# Searching crystals that contain scandium for a crystal of given band gap

Out of 9 crystals that contain scandium, which has a band gap of 0.61 eV, within 0.10 eV? I computed candidates one after another with r2SCAN in the unnamed plane-wave code. Each candidate's volume per atom, from earlier calculations:

```
candidate   structure  volume per atom (Å³)
ScGaCu2O4       P-3m1                  11.8
ScGaO3       P6_3/mmc                  11.0
Sc2GeTe4        I-4m2                  29.2
Ba2ScNbO6      P4/mmm                  14.0
ScAl2B2N5         R3m                   9.4
Sc3AlGa2N6         Cm                  12.3
LaLuSc2O6       I-42m                  12.6
Sc2Ga8Cu       P4/mmm                  16.7
Y2ScAlO6        P-6m2                  12.7
```

The choice uses a trend from earlier results for crystals that contain scandium: where the volume per atom is larger, the band gap is mostly smaller.

1. ScGaO3 goes first and gives a band gap of 3.55 eV.
2. Too high. A larger volume per atom should help, so Sc2Ga8Cu (16.7 Å³) comes next and yields 0.00 eV.
3. A linear estimate from the last two points gives a volume per atom of about 15.7 Å³. Ba2ScNbO6 (14.0 Å³) is nearest and gives 0.91 eV.

The search stops here with no candidate found. Both the data so far and the guiding rule point to a volume per atom between 14.0 Å³ and 16.7 Å³. No untried crystal has one in that range. The closest after three runs was the value for Ba2ScNbO6, 0.91 eV.